The longitudinal speed of sound of ZrN (rock salt) is to be brought to 8.244 km/s, within 0.020 km/s, by choosing the pressure. The calculations use Quantum ESPRESSO with PBEsol. Calculations can be done at 0, 2.5, 5 and 10 GPa and at no other setting.

A first calculation at 0 GPa yields 8.060 km/s.

A value that is too low at the outermost setting leaves a single direction open. The search therefore continues with 2.5 GPa and obtains 8.151 km/s.

A straight line through the last two runs reaches the target at about 5.1 GPa. The nearest setting available is 5 GPa, which gives 8.239 km/s.

With this value the target of 8.244 km/s is met, and no further run is needed.